Goal: find the share of Cu replaced by Co at which ThCu2 (P6/mmm) has a lattice parameter c of 3.6075 Å, give or take 0.0040 Å. Method: MACE-MPA-0 in MACE. Calculations were possible at 0, 4.17, 8.33 and 16.67 %, and at no other settings.

The first calculation, at 8.33 %, gives 3.5661 Å.

The value is below the target, but one run says nothing about the slope. A second run at 4.17 % gives 3.5416 Å.

The last two runs, joined by a straight line, hit the target at roughly 15.4 %. 16.67 % is the nearest setting I can use, and it gives 3.6075 Å.

This one is inside the tolerance, and the search ends with three runs.